**Selecting from crystals of space group P2/m that contain selenium by density of states near the Fermi level**

Which of 8 crystals of space group P2/m that contain selenium has a density of states near the Fermi level of 0.54 states/eV per atom, to within 0.01 states/eV per atom? To answer this, the density of states near the Fermi level is calculated for one candidate at a time, with rev-vdW-DF2 in Quantum ESPRESSO 7.5. The table below lists the mean nearest-neighbour distance of each candidate, taken from earlier calculations.

```
candidate  mean nearest-neighbour distance (Å)
PtReSe4                                   2.52
TaPtSe4                                   2.56
ZrTiSe4                                   2.60
ZrWSe4                                    2.60
ZrPdSe4                                   2.59
TiSnSe4                                   2.61
PtMoSe4                                   2.54
HfPdSe4                                   2.59
```

Among crystals of space group P2/m that contain selenium, a larger mean nearest-neighbour distance has mostly gone together with a lower density of states near the Fermi level in earlier results, and this is used to choose among the candidates.

We start with HfPdSe4. Its density of states near the Fermi level is 0.27 states/eV per atom. As the result lies below the target, the next choice is PtMoSe4, with a smaller mean nearest-neighbour distance of 2.54 Å. It gives 0.60 states/eV per atom. From the last two results, a straight line suggests a mean nearest-neighbour distance of about 2.55 Å. The remaining candidate closest to this is TaPtSe4 (2.56 Å), giving 0.55 states/eV per atom. The result fits the target, so this is the crystal in question. In all, three runs were made.